Question: for which pressure is the mean nearest-neighbour distance of Ba2SrTi3O9 (Cmmm) equal to 2.1014 Å, within 0.0030 Å? I settle it with calculations at the PET-MAD-S 1.6 level in UPET. The settings available to me are 0, 5, 10 and 20 GPa, and nothing in between.

The first run, at 0 GPa, gives 2.1385 Å. 5 GPa is the next setting I try, because the value is too high and pressure usually brings the atoms closer together. It yields 2.1192 Å. I draw a straight line through the last two results. It meets the target near 9.6 GPa, so I run at 10 GPa, the closest setting, and get 2.1020 Å. This is within the tolerance, so the search ends here after three runs.